This search asks which pressure gives Pb3SeO6 (Cmcm) a band gap of 2.76 eV, within 0.05 eV. The calculations are done with HSE06@PBE in GPAW. The crystal structures were relaxed beforehand with r2SCAN+rVV10. Runs can be done at 0, 1.5, 3 and 6 GPa, but not at any setting in between or beyond.

Our starting point is 3 GPa, which gives 2.93 eV. That is too high, and one run does not show which way to go, so a second run is made at 6 GPa. It gives 2.67 eV. The target of 2.76 eV sits between the results of two neighbouring settings, 3 GPa and 6 GPa, but neither result is close enough. 6 GPa is the nearer of the two, with 2.67 eV. Joining the two results with a straight line gives an estimate of about 5.0 GPa.